The goal is a lattice parameter c of 5.2073 Å for ZrO2 (P4_2/nmc), within 0.0040 Å. We look for the pressure that gives it. The runs use r2SCAN in the unnamed code. Nothing between the listed points is computed. The available settings are 0, 1.5, 3 and 6 GPa.

The first run is at 0 GPa. It gives 5.2267 Å. The value came out too high. What we know is that pressure usually shortens the lattice parameters. So 3 GPa is the sensible next step. It gives 5.1860 Å. Use the last two points for a linear estimate. That gives about 1.4 GPa. The available setting nearest to it is 1.5 GPa, with 5.2055 Å. That result falls inside the tolerance. The search ends here, with three runs in total.